### Finding the strain along [010] under uniaxial stress that gives Co3Ni2Si10 (C2/m) a chosen density

The question here is which strain along [010] under uniaxial stress sets the density of Co3Ni2Si10 (C2/m) to 4.945 g/cm³, within 0.006 g/cm³, and we answer it with PBE calculations in VASP 6.6.1. Calculations are possible at -3, -1.5, 0, +1.5 and +3 % and at no intermediate or further settings.

A first calculation at +3 % gives 4.853 g/cm³.
The value so far is too low. Since stretching a crystal usually lowers its density, the next run moves to +1.5 %, which gives 4.888 g/cm³.
The last two runs, joined by a straight line, point to about -0.9 %. At -1.5 %, the nearest available setting, the result is 4.946 g/cm³.
The value falls within the tolerance, and the search concludes here.